Target: lattice parameter c of HfO2 (P4_2/nmc) at 5.22 Å ± 0.01 Å. Variable: share of Hf replaced by Sn. Method MACE-MPA-0+D3(BJ), program MACE 0.3.16. Runs are available only at 0, 25, 50, 75 and 100 %.

The first calculation, at 100 %, gives 5.39 Å. Result of the first run is above the target. That run already sat at the limit of the range, so the search can only move one way. 50 % gives 5.28 Å. From a linear fit to the last two runs, target near 23 %. Closest setting 25 % gives 5.23 Å. That meets the tolerance. No further runs needed.